Among 11 crystals of space group R3m that contain silver, we want one whose Young's modulus is 119.3 GPa, within 4.0 GPa. The Young's modulus comes from MACE-MPA-0 calculations in MACE, one crystal at a time. Here is the formation energy for each candidate, taken from earlier calculations.

| candidate | formation energy (eV/atom) |
|---|---|
| NaAgO | −0.6516 |
| Ag6SbPTe6 | −0.0341 |
| CuAg3SO | −0.1982 |
| AlCu2Ag2 | 0.0252 |
| Li4ZnAg2Si | −0.2436 |
| AlCu2Ag | 0.0255 |
| Cu3AgPt | −0.0049 |
| Al4Ag3 | −0.0381 |
| Al7GaAg4 | 0.0059 |
| GdAgS2 | −1.1111 |
| Al2NiAg | −0.0814 |

This rule holds for crystals of space group R3m that contain silver in earlier results: if the formation energy is higher, the Young's modulus is mostly higher too. It guides the search.

First we calculate Cu3AgPt. Its Young's modulus is 134.9 GPa. This is too high. So we pick a crystal with a lower formation energy: CuAg3SO, with −0.1982 eV/atom. It gives 15.2 GPa. A linear estimate from the last two results gives a formation energy of about −0.0301 eV/atom. Among the crystals left, Ag6SbPTe6 is nearest, at −0.0341 eV/atom. It gives 17.5 GPa. The search ends here without a match. From the results so far and the search rule, the wanted crystal should have a formation energy between −0.0341 eV/atom and −0.0049 eV/atom. No untried candidate lies in that range. The closest result was for Cu3AgPt, with 134.9 GPa.